# Finding the pressure at which Al5InN6 (P3m1) reaches a target band gap

Here the task is to tune the pressure until the band gap of Al5InN6 (P3m1) is 1.472 eV, within 0.006 eV. The runs are done with PBEsol in VASP 6.6.1. The settings you can choose from are 0, 5, 10, 15 and 20 GPa, and nothing in between can be run.

The first run, at 0 GPa, gives 1.433 eV.

Our first run sat at the end of the range of settings, and its value came out too low. Only settings on one side remain, so we try 5 GPa next, which gives 1.470 eV. The result is within the tolerance, and the search is finished after two runs.